Calculations with PBE, carried out in SIESTA, are used to find the biaxial strain in the (10-10) plane at which ScInN2 (R-3m) has a mean nearest-neighbour distance of 2.267 Å, to within 0.001 Å. At settings other than 0, +1, +2 and +3 %, no runs could be done.

The search begins at +1 %, where the result is 2.285 Å. The result exceeds the target, and one run alone does not show which way the setting should change. A second run at +2 % gives 2.276 Å. By a linear estimate based on the last two runs, the target lies at about +3.0 %. The next run is therefore at +3 %, with the result 2.267 Å. This result is close enough to the target of 2.267 Å, so the search stops here, after three runs in total.